The question is which of 15 crystals that contain iridium reaches a maximum zone-centre phonon frequency without LO shift of 326.0 cm⁻¹, within 10.0 cm⁻¹. Each candidate is calculated in turn, with MACE-MPA-0 in MACE 0.3.16. Known values of mean nearest-neighbour distance from earlier calculations are given in the table for each candidate.

| candidate | structure | mean nearest-neighbour distance (Å) |
|---|---|---|
| V7Ir | I4/mmm | 2.571 |
| AlIr2Si2 | P-3m1 | 2.416 |
| PdIrGe | P6_3/mmc | 2.572 |
| NiCuIr | P3m1 | 2.538 |
| Ni6IrRuSi8 | Pm | 2.310 |
| AlCuIr | Pmmm | 2.459 |
| BaMgIrO4 | I4mm | 2.075 |
| Al4CoCu2Ir | Cmm2 | 2.522 |
| PdIr | P4/mmm | 2.736 |
| NdAuIrSi3 | P-6m2 | 2.637 |
| PtIrGe2 | Pmn2_1 | 2.503 |
| TiIrAs | half-Heusler | 2.583 |
| Ir3W | Cu3Au type | 2.748 |
| Ti4Ni3Ir | P4/mmm | 2.618 |
| CoNi2IrSi4 | Pm | 2.316 |

Among crystals that contain iridium, a larger mean nearest-neighbour distance mostly goes with a lower maximum zone-centre phonon frequency without LO shift, according to earlier results. We use this to choose the next candidate.

Run 1 is for BaMgIrO4. It gives 644.0 cm⁻¹.

The last result is too high, so the search moves to a larger mean nearest-neighbour distance. Al4CoCu2Ir (2.522 Å) gives 471.5 cm⁻¹.

This is too high. The next choice is Ir3W, whose mean nearest-neighbour distance is larger, at 2.748 Å. It gives 160.7 cm⁻¹.

A linear estimate places the target near a mean nearest-neighbour distance of 2.628 Å. The next candidate is NdAuIrSi3 (2.637 Å), the closest of those remaining, with a result of 331.1 cm⁻¹.

The result is within the tolerance. This crystal is the answer. The search took four runs.